## Exercise: the biaxial strain in the (001) plane that gives MgZnF4 (Cmmm) a chosen minimum direct gap

The minimum direct gap of MgZnF4 (Cmmm) is to reach 4.992 eV, within 0.005 eV, by a suitable choice of biaxial strain in the (001) plane. Calculations with LDA in VASP find it. Runs are possible only at -2.25, -1.5, -0.75 and 0 %.

Run 1, at 0 %, gives 4.919 eV.

Result of the first run: too low, at the end of the range. Hence the search continues on the one remaining side, with -0.75 %, which gives 4.955 eV.

A linear estimate gives about -1.52 %. The nearest setting that can be run is -1.5 %. It gives 4.990 eV.

This is within the tolerance, and the search stops here, after three runs.

The complete sequence of runs is given in the table that follows.

| strain (%) | minimum direct gap (eV) |
|---|---|
| 0 | 4.919 |
| -0.75 | 4.955 |
| -1.5 | 4.990 |